Biaxial strain in the (0001) plane as a control on the mean nearest-neighbour distance of Ge (P6_3/mmc)

We ask at which biaxial strain in the (0001) plane the mean nearest-neighbour distance of Ge (P6_3/mmc) reaches 2.506 Å, within 0.003 Å, and answer this with GFN1-xTB calculations in tblite 0.8.0. It should be kept in mind that the calculations were restricted to -4.5, -3, -1.5 and 0 %.

We begin at -1.5 %, where the calculation yields 2.485 Å.

The current value is too low, and the physics offers a clear guide here: stretching a crystal usually moves its atoms apart. Following this, the search turns to 0 %, where the value is 2.508 Å.

That result is close enough to the target, so no further runs are needed. In total the search took two runs.